## Which biaxial strain in the (001) plane gives CsCdCl3 (cubic perovskite) the wanted volume per atom

This search looks for the biaxial strain in the (001) plane at which the volume per atom of CsCdCl3 (cubic perovskite) comes to 29.667 Å³, within 0.090 Å³, using r2SCAN in VASP 6.6.1. For this question, the workflow performs runs at 0, +1.5, +3 and +4.5 % and at no intermediate setting.

The first run, at 0 %, gives 29.099 Å³. The value so far is too low. Since stretching a crystal usually gives it more volume, the search moves to +3 %, which gives 30.298 Å³.

A straight line through the two latest results meets the target near +1.4 %, so the next run uses +1.5 % and returns 29.688 Å³. With the result inside the tolerance around the target of 29.667 Å³, the search finishes after three runs.